# Determination of the pressure that yields a target mean nearest-neighbour distance in BaTaTe3 (P6_3/mmc)

For BaTaTe3 (P6_3/mmc), the pressure is sought at which the mean nearest-neighbour distance comes to 2.9452 Å, with a tolerance of 0.0030 Å. The runs are PBEsol calculations performed in VASP 6.6.1. Only the settings 0, 1.5, 3 and 4.5 GPa are accessible to the calculations.

The first run, at 0 GPa, gives 2.9801 Å. The current value is too high. It is known that pressure usually brings the atoms closer together. The search therefore moves to 3 GPa, which yields 2.9441 Å. The target, 2.9452 Å, is thus reached within the tolerance after two runs. The setting at which the value would be exactly 2.9452 Å is estimated by interpolation as about 2.91 GPa.